The surface energy across films with (11-20) faces that contain oxygen: finding a match

We search 9 films with (11-20) faces that contain oxygen for a surface energy of 0.483 J/m², allowing a deviation of 0.040 J/m². The calculations, one candidate at a time, use PBE in CP2K 2026.2.

The table below lists the mean nearest-neighbour distance of every candidate, taken from earlier calculations.

```
candidate        crystal structure    film  mean nearest-neighbour distance (Å)
LuYO3(11-20)                  P3m1   5.4 Å                                2.128
Y2Te2O(11-20)                P-6m2   4.0 Å                                2.607
AlInCdO4(11-20)                R3m   6.7 Å                                1.982
LaAgO2(11-20)                 R-3m   5.8 Å                                2.124
Al2CO(11-20)                   R3m   4.8 Å                                1.860
CaTiTeO2(11-20)               P3m1   5.5 Å                                2.118
AlBiO3(11-20)                  R3c  10.8 Å                                1.953
TiCuO2(11-20)                 R-3m   8.7 Å                                1.924
LaCuO2(11-20)                 R-3m   5.7 Å                                1.948
```

The choice of candidates is guided by earlier results for films with (11-20) faces that contain oxygen, in which a larger mean nearest-neighbour distance mostly comes with a lower surface energy.

The calculation for AlBiO3(11-20), our first candidate, yields 1.126 J/m².

The result lies above the target. Following the rule of thumb, we pick a crystal whose mean nearest-neighbour distance is larger, namely LuYO3(11-20) (2.128 Å), and obtain 1.498 J/m².

The rule of thumb fails for LuYO3(11-20), whose result lies further from the target than before. The mean nearest-neighbour distance alone does not settle the matter, and we carry on. Because the value is above the target, we look for a larger mean nearest-neighbour distance and take Y2Te2O(11-20) (2.607 Å). Its result is 0.505 J/m².

With this result the search is over, because this crystal is the one being sought.